At which strain along [100] under uniaxial stress does the volume per atom of ZrHfRe2Si2 (Amm2) come to 15.89 Å³, within 0.01 Å³? This is answered with PBE in VASP. Runs are available only at -2.25, -1.5, -0.75 and 0 %.

At 0 %, the first run gives 16.02 Å³.

So far the value is too high. It is known that stretching a crystal usually gives it more volume. The search therefore moves to -1.5 %, which gives 15.91 Å³.

The result moved the right way, not far enough. The search goes on to -2.25 %, which gives 15.86 Å³.

No setting meets the target of 15.89 Å³. It lies between the results for -2.25 % and -1.5 %, which are neighbours. Both miss the tolerance. The nearest result is 15.91 Å³, from -1.5 %. Linear interpolation puts the target at about -1.80 %.